This part records a search among 8 crystals of space group I4_1md for a mean nearest-neighbour distance of 1.969 Å, within 0.030 Å. Each candidate was calculated on its own with r2SCAN in the unnamed code.

Each candidate is listed below with its mean atomic mass, known in advance.

```
candidate,mean atomic mass (u)
InIrO4,61.8
GaIrO4,54.3
TiTaO4,48.8
LaGaGe,93.8
TaN,97.5
LaNiSi,75.2
Al2Se3,58.2
NaLuSeS,77.2
```

For crystals of space group I4_1md, the earlier data suggest a pattern: the mean atomic mass and the mean nearest-neighbour distance mostly rise together. So when I needed a larger mean nearest-neighbour distance, I looked at candidates with a higher mean atomic mass.

1. First I calculated LaNiSi and got 2.597 Å.
2. That is too high, so I moved to a crystal with a lower mean atomic mass: TiTaO4, at 48.8 u. It gave 1.970 Å.

With this result within the tolerance, the search is over after two runs, and this is the crystal I was after.